This section searches 8 crystals of space group Amm2 that contain oxygen for a density of 4.2 g/cm³, within 0.1 g/cm³. Each candidate is calculated in turn with MACE-MPA-0+D3(BJ) in MACE. For every candidate, the mean atomic mass is already known. It is given in the table below.

| candidate | mean atomic mass (u) |
|---|---|
| Ca2ZrTiO6 | 31.52 |
| KYTi2O6 | 31.97 |
| ZnSnO3 | 46.42 |
| NaNbO3 | 32.78 |
| ZrHf3O8 | 62.89 |
| KYZr2O6 | 40.64 |
| MgSnO2 | 43.75 |
| Zr2HfTiO8 | 44.73 |

For crystals of space group Amm2 that contain oxygen, earlier results link mean atomic mass and density. A higher value of one mostly comes with a higher value of the other. The choice of candidates follows this.

Candidate 1 is Ca2ZrTiO6, with a density of 3.9 g/cm³. Too low a value calls for a higher mean atomic mass. The next candidate is NaNbO3, at 32.78 u. The result is 4.2 g/cm³. The tolerance is met. The search ends after two runs.